Which of 11 crystals of two elements has a maximum zone-centre phonon frequency without LO shift of 115.1 cm⁻¹, within 20.0 cm⁻¹? Each candidate is calculated in turn. The calculations use r2SCAN+D3(BJ)-ATM in the unnamed code.

For all candidates, the mean atomic mass is known in advance. The values follow.

```
candidate             mean atomic mass (u)
NaI (rock salt)                         75
NaH (rock salt)                         12
ZnS (zinc blende)                       49
ZnCl2 (R-3m)                            45
ZnO (rock salt)                         41
MgTe (wurtzite)                         76
GaP (wurtzite)                          50
ZnS (wurtzite)                          49
Rb2Se (antifluorite)                    83
TiO2 (Fd-3m)                            27
SrO (rock salt)                         52
```

Earlier results cover crystals of two elements. In them, a lower maximum zone-centre phonon frequency without LO shift usually accompanies a higher mean atomic mass. That trend guides which candidate comes next. The search starts with TiO2. The result is 1013.0 cm⁻¹. That is too high. The next candidate has a higher mean atomic mass. It is Rb2Se, with a mean atomic mass of 83 u. It gives 105.1 cm⁻¹. That is the crystal looked for. No further candidates are needed.